Which of 9 films with (100) faces has an electron affinity of 1.06 eV, within 0.10 eV? The electron affinity is calculated with revTPSS in VASP 6.6.1, one candidate at a time. Geometries come from a prior relaxation with r2SCAN.

The following values of band gap for the candidates come from earlier calculations.

| candidate | crystal structure | film | band gap (eV) |
|---|---|---|---|
| YOF(100) | P4/nmm | 9.5 Å | 3.814 |
| GeSnO4(100) | P-42_1m | 9.2 Å | 1.879 |
| AlGa4Sb5(100) | Imm2 | 4.3 Å | 1.112 |
| SnPb2Te2Se(100) | Imm2 | 8.9 Å | 0.594 |
| Al4GaSb5(100) | Imm2 | 8.7 Å | 0.767 |
| BPS4(100) | I-4 | 13.2 Å | 2.323 |
| CsCSN(100) | Pnma | 7.9 Å | 4.423 |
| Pb5SeS4(100) | C2/m | 18.5 Å | 0.672 |
| HfSiO4(100) | P-42_1m | 9.0 Å | 4.752 |

Among films with (100) faces, a larger band gap mostly goes with a smaller electron affinity, according to earlier results. The choice of candidate follows this.

1. The first calculation, for GeSnO4(100), gives 6.07 eV.
2. That is too high, so a crystal with a larger band gap comes next: CsCSN(100), with 4.423 eV. It gives 1.07 eV.

This crystal meets the target within the tolerance, which ends the search.